The target is a density of 3.76 g/cm³ for Ti3P2S3 (P-62m), with a tolerance of 0.01 g/cm³. We vary the biaxial strain in the (0001) plane and compute each setting with PET-MAD-S 1.6 in UPET. We restrict the calculations to the settings -1.5, -1, -0.5 and 0 %, since the setup admits no others.

We begin with a run at 0 %. It gives 3.67 g/cm³. So far the value is too low. We know that stretching a crystal usually lowers its density. The next run therefore uses -1 % and returns 3.73 g/cm³. Drawing a straight line through the last two results, we expect the target at about -1.50 %. The run at -1.5 %, the nearest setting, yields 3.77 g/cm³. The value falls within the tolerance. We stop the search.